**TiO2 (I4_1/amd): adjusting the pressure to set the density**

To find the pressure at which TiO2 (I4_1/amd) has a density of 3.841 g/cm³ (within 0.010 g/cm³), I ran PBE calculations in SIESTA. The set of possible settings is fixed: 0, 3, 6, 9 and 12 GPa.

At 0 GPa, the first calculation gives 3.769 g/cm³.

So far the value is too low. The next setting follows from the fact that pressure raises the density, which points to 3 GPa. Its result is 3.837 g/cm³.

That is within the tolerance, so the search stops here.